Which of 12 crystals of space group Pm that contain oxygen has a band gap of 2.171 eV, within 0.100 eV? We calculate the band gap for one candidate at a time with PBEsol in GPAW. Before starting, we gather the formation energies of the candidates from earlier calculations, as shown in the table below.

| candidate | formation energy (eV/atom) |
|---|---|
| Mg2ZnCdS2O2 | -1.450 |
| LaScTiBiO6 | -2.828 |
| ZrTiSi2O8 | -2.920 |
| NaAgH2O2 | -0.858 |
| Y4S3O3 | -2.875 |
| CaZrTiPbO6 | -2.835 |
| LaYScBiO6 | -2.827 |
| NbVSb2O10 | -1.761 |
| MgZnCdCuO4 | -1.321 |
| TaNbBi2O8 | -2.047 |
| MgZnCd2O4 | -1.520 |
| MgCd3O4 | -1.405 |

To choose the next candidate, we rely on a trend seen in earlier results for crystals of space group Pm that contain oxygen: a higher formation energy mostly comes with a smaller band gap.

1. We start with NbVSb2O10, which gives 0.910 eV.
2. To bring the result up, we choose LaYScBiO6, whose formation energy is lower at -2.827 eV/atom. The calculation gives 1.991 eV.
3. The result is below the target, so we pick a crystal with a lower formation energy. ZrTiSi2O8, at -2.920 eV/atom, gives 4.209 eV.
4. The result is above the target, so we pick a crystal with a higher formation energy. LaScTiBiO6, at -2.828 eV/atom, gives 0.000 eV.
5. That is too low, so next comes a crystal with a lower formation energy: Y4S3O3, whose formation energy is -2.875 eV/atom. It gives 2.161 eV.

Y4S3O3 meets the target with 2.161 eV, after five runs.